I look for a mean nearest-neighbour distance of 2.699 Å, within 0.030 Å, among 13 crystals of space group P3m1. The calculations are done with rev-vdW-DF2 in VASP 6.6.1, one crystal at a time. What I have to start with is the mean atomic mass of each candidate, listed below.

\begin{tabular}{lr}
\hline
candidate & mean atomic mass (u) \\
\hline
Nb3MoSe6S2 & 76.1 \\
VWSe3S & 84.0 \\
CdSiAsBr & 73.8 \\
HfTiSe2S2 & 74.7 \\
Hf2W2Te7Se & 141.4 \\
WSn2Se3S3 & 83.8 \\
ZrVSnSe6 & 81.6 \\
GaAlN2 & 31.2 \\
Si2Ge3C3 & 38.8 \\
HfSn2SeS5 & 72.8 \\
InBiS2 & 97.0 \\
Sn4Te7Se & 120.6 \\
ZrReSnSe6 & 96.7 \\
\hline
\end{tabular}

Within crystals of space group P3m1, earlier results point to a trend: the mean atomic mass and the mean nearest-neighbour distance mostly increase together. I choose the next candidate with this in mind. Starting with WSn2Se3S3, I get 2.595 Å. Since the value lies below the target, I choose a crystal with a higher mean atomic mass. This is ZrReSnSe6 (96.7 u), which gives 2.653 Å. Drawing a straight line through the two latest points, I expect the target at a mean atomic mass of about 106.9 u. I take InBiS2, at 97.0 u, the nearest one left, and obtain 2.688 Å. That meets the target 2.699 Å within the tolerance, so the search ends with this crystal.